Among 11 crystals that contain lead, one with a Debye temperature of 195 K within 6 K is searched for. Each candidate is calculated in turn with PET-OMAD-S using UPET. The volume per atom of each candidate is known from earlier calculations and is listed below.

<table>
<tr><th>candidate</th><th>structure</th><th>volume per atom (Å³)</th></tr>
<tr><td>Pb8TeSeS6</td><td>R-3m</td><td>26.948</td></tr>
<tr><td>ScPb3Se4</td><td>Pm-3m</td><td>26.416</td></tr>
<tr><td>Sc3AlPb</td><td>Pm-3m</td><td>25.882</td></tr>
<tr><td>Ge2SnPb2</td><td>R3m</td><td>32.167</td></tr>
<tr><td>SiSn2Pb</td><td>R3m</td><td>32.179</td></tr>
<tr><td>BaMo2PbO8</td><td>I-4</td><td>15.579</td></tr>
<tr><td>Li2InPb</td><td>P4/mmm</td><td>20.202</td></tr>
<tr><td>KPb3</td><td>R-3m</td><td>32.145</td></tr>
<tr><td>AgPb3</td><td>Cu3Au type</td><td>26.759</td></tr>
<tr><td>Zn3PbTeSe2S</td><td>Pm</td><td>26.114</td></tr>
<tr><td>SiPb2</td><td>fluorite</td><td>28.367</td></tr>
</table>

Earlier results for crystals that contain lead show that those with a larger volume per atom mostly have a lower Debye temperature. This is used to guide the choice of candidates.

1. A Debye temperature of 183 K is obtained for SiSn2Pb, the first candidate.
2. This is too low, so a crystal with a smaller volume per atom is taken next: Ge2SnPb2, with 32.167 Å³. It gives 136 K.
3. Ge2SnPb2 does not follow the rule of thumb, as its result moved away from the target. The volume per atom thus does not account for everything, and the search is continued. Since the value is too low, Pb8TeSeS6 is calculated next for its smaller volume per atom of 26.948 Å³. The result is 198 K.

This matches 195 K within the tolerance, so the search is concluded with this crystal.